Goal: find the pressure at which GaAlN2 (Pmn2_1) has a band gap of 4.47 eV, within 0.01 eV. We use G0W0@PBEsol calculations in VASP 6.6.1. Structure relaxation was done with PBEsol prior to the calculations listed here. Values are available at 0, 2, 4 and 6 GPa. Other settings have no entries.

The first run, at 6 GPa, gives 4.65 eV.

The first result, from an end setting, was too high. Settings on one side are all that is left. We try 2 GPa next. The result is 4.47 eV.

That is within the tolerance. In total the search took two runs.